Search among crystals of space group Imm2 that contain sulfur for a given formation energy

One candidate at a time, PBEsol calculations in Quantum ESPRESSO are used to find which of 8 crystals of space group Imm2 that contain sulfur reaches a formation energy of −0.839 eV/atom, to within 0.030 eV/atom. Already available for all candidates is the mean atomic mass:

| candidate | mean atomic mass (u) |
|---|---|
| Cd3SeS2 | 80.05 |
| Zn2CdS3 | 56.56 |
| Mg5TeSeS3 | 42.43 |
| Nb2GeS | 72.63 |
| Zn3SeS2 | 56.54 |
| Au2SnS3 | 101.47 |
| NbV2WS8 | 52.93 |
| Hg3SeS2 | 124.14 |

For crystals of space group Imm2 that contain sulfur, a higher mean atomic mass has mostly been found together with a higher formation energy in earlier results. The next candidate was selected on this basis. Starting with Zn2CdS3, a formation energy of −0.751 eV/atom is obtained. Since the result is too high, Zn3SeS2 follows, its mean atomic mass being lower at 56.54 u. It gives −0.765 eV/atom. This is too high, so a crystal with a lower mean atomic mass is taken next: NbV2WS8, with 52.93 u. It gives −0.790 eV/atom. The value exceeds the target. A lower mean atomic mass is chosen, that of Mg5TeSeS3 (42.43 u), giving −1.235 eV/atom. No untried candidate lies between 42.43 u and 52.93 u in mean atomic mass, which is the range indicated for the wanted crystal by the results and the search rule. The search was therefore stopped after four runs. Closest value recorded: −0.790 eV/atom, for NbV2WS8.